Adjusting biaxial strain in the (010) plane to bring MgZnO2 (Cm) to a target band gap

For MgZnO2 (Cm) I look for the biaxial strain in the (010) plane that brings the band gap to 1.49 eV, give or take 0.01 eV, using LDA in CP2K. Runs are possible at -1, 0, +1 and +2 % only, so I have to work with those points.

Run 1, at 0 %, gives 1.64 eV. The value is above the target, but one point is not enough to know which way to go. At +1 % I get 1.57 eV. Taking the last two points as a straight line puts the target at roughly +2.1 %, so I go to +2 %, the nearest setting. It gives 1.49 eV. This is close enough to 1.49 eV, and the search ends.